Which of 11 crystals that contain titanium has an elastic constant C33 of 286.4 GPa, within 10.0 GPa? The elastic constant C33 is calculated for one candidate at a time. The calculations use PET-MAD-S 1.6 in UPET.

The formation energy of every candidate is known from earlier calculations. Here they are.

```
candidate,formation energy (eV/atom)
TiCuRu2 (P4/mmm),-0.180
TiNb2MoN4 (P3m1),-1.198
Ti3Zn2W (P4/mmm),-0.170
Ti2AlCu (I4/mmm),-0.270
TiRuCN (R3m),-0.589
TiRuC (P-62m),-0.396
TiMo3N4 (P-6m2),-0.851
ScTiCN (R3m),-1.502
Hf4TiC2N3 (R3m),-1.631
HfTiSi (P6_3/mmc),-0.552
La2TiMoN4 (P-6m2),-1.167
```

For crystals that contain titanium, earlier results link two properties. When the formation energy is higher, the elastic constant C33 is mostly lower. The search follows this trend.

The first candidate is Ti2AlCu. Its elastic constant C33 comes out at 176.2 GPa. Too low. The next candidate needs a lower formation energy. That is TiRuCN, at −0.589 eV/atom. Its result is 285.9 GPa. The value lies within the tolerance. The crystal we wanted has been found.